# Tuning the density of Sn (diamond) by varying the pressure

The aim was a density of 5.81 g/cm³ for Sn (diamond), within 0.01 g/cm³, by varying the pressure. Calculations used PBEsol in the unnamed code. Only 0, 0.5, 1, 1.5 and 2 GPa are available as settings for the runs.

Starting at 0 GPa, we obtain 5.64 g/cm³. It is known that pressure raises the density. The result so far was too low, so the next setting was 0.5 GPa. This gave 5.70 g/cm³. From a straight line through the last two results, the target lies at about 1.42 GPa. At 1.5 GPa, the closest setting, the value is 5.83 g/cm³. Between 0.5 GPa and 1.5 GPa the result crosses the target, so the next setting is 1 GPa. It gives 5.77 g/cm³. No available setting reaches 5.81 g/cm³ within the tolerance. The two neighbouring settings 1 GPa and 1.5 GPa give results on either side of it. Of these, 1.5 GPa is closer, with 5.83 g/cm³. Linear interpolation places the target at about 1.33 GPa.